Using optB88-vdW in CP2K, the strain along [11-20] under uniaxial stress was adjusted from run to run to bring the uniaxial stress of Al2SbAs (R3m) to -2.03 GPa, within 0.20 GPa. The available settings are limited to -2, -1, +1 and +2 %.

The first run, at +1 %, gives 0.87 GPa.

It is known that more stretching needs more tensile stress. As the value at this point was too high, -2 % was chosen next and returned -1.89 GPa. This is within the tolerance of the target, so the search ends here.